Finding the thickness of a film with (111) faces that gives Pd (fcc) a target mean nearest-neighbour distance

We want to find the thickness of a film with (111) faces at which Pd (fcc) has a mean nearest-neighbour distance of 2.7789 Å, to within 0.0005 Å, using PET-OMat-S in UPET 0.3.1. Because runs can only be done at 4.5, 9, 13.4 and 17.9 Å, the question has to be settled at one of these settings.

Starting from 4.5 Å, the result is 2.7732 Å.

Since the extreme setting we began with gave a value that was too low, the search could only proceed in one direction. Running 13.4 Å next gave 2.7822 Å.

Because the runs at 4.5 Å and 13.4 Å lie on either side of the target, we run at 9 Å next and obtain 2.7786 Å.

That is close enough to the target of 2.7789 Å, and no further runs are needed.